Calculations with PBEsol, performed in Quantum ESPRESSO 7.5, are used to find the biaxial strain in the (11-20) plane that brings the in-plane stress of AlBP2 (P3m1) to 2.481 GPa within 0.300 GPa. Runs can be carried out at -1, -0.5, +0.5 and +1 % and at no other settings.

At −1 %, a value of −2.833 GPa is obtained. Because more stretching needs more tensile stress, and the current value is too low, the search was moved to +0.5 %. There, 1.362 GPa was obtained. Assuming a linear dependence between the last two points, the target would be reached at about +0.90 %. At +1 %, the nearest setting available, 2.680 GPa is obtained. Since the deviation from 2.481 GPa is within the tolerance, this setting was accepted and the search was terminated after three runs.